Pressure required for a target density in SrTe (rock salt)

The aim was a density of 5.2 g/cm³ for SrTe (rock salt), with a tolerance of 0.1 g/cm³, reached by varying the pressure. All runs were done in UPET at the PET-MAD-S 1.6 level. Runs were available for 0, 1, 2 and 4 GPa, and only for these.

A first run was made at 0 GPa. It gave 4.8 g/cm³. 1 GPa was run next and gave 4.9 g/cm³. It lay on the side indicated by physics, since pressure raises the density and the value so far had been too low. A linear estimate from the last two runs put the target at about 4.0 GPa. The run was made at 4 GPa, the closest setting available, and gave 5.2 g/cm³. With this the target of 5.2 g/cm³ was met within the tolerance, and the search stopped.